## Finding a crystal with a chosen Young's modulus among crystals of space group C2 that contain oxygen

Using MACE with MACE-MPA-0, I determine which of 10 crystals of space group C2 that contain oxygen has a Young's modulus of 163.72 GPa, to within 5.00 GPa, by calculating one candidate after another. Earlier calculations give the following formation energy for the candidates.

```json
[
  {"candidate": "La3Y3Ta2O14", "formation energy (eV/atom)": -3.5555},
  {"candidate": "LaYNb2O8", "formation energy (eV/atom)": -3.2680},
  {"candidate": "YScSi2O7", "formation energy (eV/atom)": -3.3653},
  {"candidate": "Na4TiSnO6", "formation energy (eV/atom)": -2.1811},
  {"candidate": "Rb2NaTi2AgO6", "formation energy (eV/atom)": -2.3329},
  {"candidate": "YScTa2O8", "formation energy (eV/atom)": -3.3507},
  {"candidate": "LuScGe2O7", "formation energy (eV/atom)": -2.7678},
  {"candidate": "Sn3CO8", "formation energy (eV/atom)": -1.5166},
  {"candidate": "SiGe2SnO8", "formation energy (eV/atom)": -2.0112},
  {"candidate": "Zr2HfTiSi4O16", "formation energy (eV/atom)": -3.1284}
]
```

Guide for the search: among crystals of space group C2 that contain oxygen, earlier results show that a higher formation energy mostly comes with a lower Young's modulus.

1. The first candidate is Rb2NaTi2AgO6, which gives 53.88 GPa.
2. With the result below the target, I go to a lower formation energy and calculate YScSi2O7 (-3.3653 eV/atom). It gives 165.86 GPa.

This is the crystal sought. The search is complete.